The aim of this search is to find the pressure at which the lattice parameter b of NiCuRu (Fmm2) reaches 4.124 Å, within 0.005 Å. Each run is a PET-OMAD-S calculation in UPET. Runs are available only at the following settings: 0, 5, 10 and 15 GPa.

At 0 GPa, the first calculation gives 4.191 Å.
A result that is too high can be corrected with a known relation, namely that pressure usually shortens the lattice parameters. Following it, the search continues at 5 GPa, which gives 4.155 Å.
From the last two runs, a linear estimate puts the target at about 9.3 GPa. The run is made at 10 GPa, the nearest available setting, and gives 4.123 Å.
With this result inside the tolerance, the workflow stops, having used three runs in total.